Target: a mean nearest-neighbour distance of 2.5113 Å (tolerance 0.0020 Å) for GaIn3As3P (Pm), to be reached by adjusting the biaxial strain in the (100) plane. Method PET-MAD-S 1.6+D3(BJ), code UPET 0.3.1. Calculations are limited to -2.4, -1.2, 0, +1.2 and +2.4 %.

The search begins at -2.4 %, which gives 2.4921 Å. Value too low. The correction follows from the fact that stretching a crystal usually moves its atoms apart, so 0 % is run next and gives 2.5103 Å. This matches the target within tolerance. Two runs in total.